Which biaxial strain in the (11-20) plane gives TiTaSi2C4 (P3m1) a mean nearest-neighbour distance of 1.9316 Å, allowing 0.0020 Å? The answer comes from calculations with PBE, run in GPAW. Runs can only be done at -1.6, -0.8, 0, +0.8 and +1.6 %. Nothing in between is available.

At 0 %, the first calculation yields 1.9542 Å. So far the result is too high. It is known that stretching a crystal usually moves its atoms apart. This points to −1.6 % as the next setting, and it gives 1.9319 Å. This meets the tolerance, which ends the search after two runs.